Question: at which strain along the line at right angles to a shortest lattice vector under uniaxial stress does the minimum optical phonon frequency of TaWS4 (single layer) reach 76.7 cm⁻¹, within 0.4 cm⁻¹? The answer is obtained from MACE-MPA-0 calculations in MACE. Calculations are available only at -1.5, -0.75, 0, +0.75 and +1.5 %.

Starting at 0 %, the value obtained is 78.4 cm⁻¹. The value exceeds the target. One run does not show which way to go, so the next is at +1.5 %, giving 82.8 cm⁻¹.

The straight line through the previous two results meets the target at roughly -0.58 %, so the next run is at -0.75 %, the closest setting available. It gives 76.5 cm⁻¹. The deviation from the target 76.7 cm⁻¹ is within the tolerance, so the search stops here.

Runs are tabulated below in the sequence in which they were performed.

```
strain (%)  min. optical phonon at Γ (cm⁻¹)
0                                      78.4
1.5                                    82.8
-0.75                                  76.5
```